Selecting, from crystals that contain tin, a crystal of given mean nearest-neighbour distance

Calculations with LDA in VASP are used to find, among 10 crystals that contain tin, a crystal with a mean nearest-neighbour distance of 2.62 Å, within 0.05 Å. The candidates are treated one at a time.

The mean atomic mass of each candidate is already known and is listed in the following table.

| candidate | structure | mean atomic mass (u) |
|---|---|---|
| MgTiSnO5 | Cmc2_1 | 33.86 |
| SiGe2Sn | P3m1 | 73.01 |
| KSn | Cmcm | 78.90 |
| Si5Ge2SnC4 | R3 | 37.70 |
| SnPbO3 | cubic perovskite | 74.78 |
| Pd3Sn | Cu3Au type | 109.49 |
| SrCaSn2O6 | Pmma | 46.11 |
| TiSnTe2S2 | Pm | 80.98 |
| SnSeS | C2/m | 76.58 |
| Cs2SnPbI6 | Pmc2_1 | 135.31 |

Earlier results for crystals that contain tin show that those with a higher mean atomic mass mostly also have a larger mean nearest-neighbour distance. This tendency guides the choice of candidates here.

The calculation for SrCaSn2O6, taken first, gives 2.11 Å. This value is too low, so a crystal with a higher mean atomic mass is considered next: KSn, whose mean atomic mass is 78.90 u. It gives 3.21 Å. Drawing a straight line through the two most recent results, the target corresponds to a mean atomic mass of roughly 61.31 u. Among the candidates left, SiGe2Sn, with 73.01 u, lies closest, and its calculation gives 2.47 Å. To raise the result, a candidate with a higher mean atomic mass is selected, namely SnSeS (76.58 u). It yields 2.61 Å. This crystal is therefore the one that was sought, and the search ends after four runs.